**The biaxial strain in the (10-10) plane at which ScInN2 (R-3m) reaches a given in-plane stress**

Target: an in-plane stress of 4.7 GPa for ScInN2 (R-3m), within 1.0 GPa. Variable: biaxial strain in the (10-10) plane. Method: PBEsol in Quantum ESPRESSO. Runs can be made only at -2.4, -1.2, +1.2 and +2.4 %. Settings in between cannot be run.

The first run is at +2.4 %. It gives 8.5 GPa. Because more stretching needs more tensile stress and the current value is too high, the next setting to try is -1.2 %. This yields -5.1 GPa. By a linear estimate the target lies near +1.4 %. The nearest setting available is +1.2 %. Result: 4.5 GPa. The tolerance is met. The search stops here.